We search 12 sheets that contain antimony for an ionisation energy of 5.4 eV, allowing 0.1 eV either way. One candidate at a time, the ionisation energy is calculated with LDA in VASP.

For each candidate, the mean nearest-neighbour distance is already known from earlier calculations. The values are collected in the following table.

```json
[
  {"candidate": "Sb4Se5S", "form": "single layer", "mean nearest-neighbour distance (Å)": 2.60},
  {"candidate": "BiSb3Te6", "form": "single layer", "mean nearest-neighbour distance (Å)": 3.00},
  {"candidate": "Sb2TeSe2", "form": "parallel, Se over Te", "mean nearest-neighbour distance (Å)": 2.85},
  {"candidate": "SnBiSbTe4", "form": "single layer", "mean nearest-neighbour distance (Å)": 3.04},
  {"candidate": "Sb4Te3S3", "form": "single layer", "mean nearest-neighbour distance (Å)": 2.67},
  {"candidate": "SnSb2Te4", "form": "2 layers", "mean nearest-neighbour distance (Å)": 3.03},
  {"candidate": "Bi3SbSe6", "form": "single layer", "mean nearest-neighbour distance (Å)": 2.83},
  {"candidate": "BiSbS3", "form": "single layer", "mean nearest-neighbour distance (Å)": 2.69},
  {"candidate": "Sb2Te3", "form": "2 layers", "mean nearest-neighbour distance (Å)": 3.01},
  {"candidate": "Sb2TeS2", "form": "single layer", "mean nearest-neighbour distance (Å)": 2.66},
  {"candidate": "SbSBr", "form": "single layer", "mean nearest-neighbour distance (Å)": 2.74},
  {"candidate": "BiSbSe3", "form": "single layer", "mean nearest-neighbour distance (Å)": 2.83}
]
```

Among sheets that contain antimony, a larger mean nearest-neighbour distance usually goes with a lower ionisation energy, according to earlier results. This helps us decide which candidate to try next. The first candidate is Bi3SbSe6, and its ionisation energy comes out at 5.9 eV. We are too high, which points to a crystal with a larger mean nearest-neighbour distance. With 3.01 Å, Sb2Te3 fits, and it gives 4.9 eV. The result is below the target. We therefore move to a smaller mean nearest-neighbour distance and try Sb2TeSe2 (2.85 Å), which gives 5.3 eV. So this crystal is the one we were searching for, and we can stop here.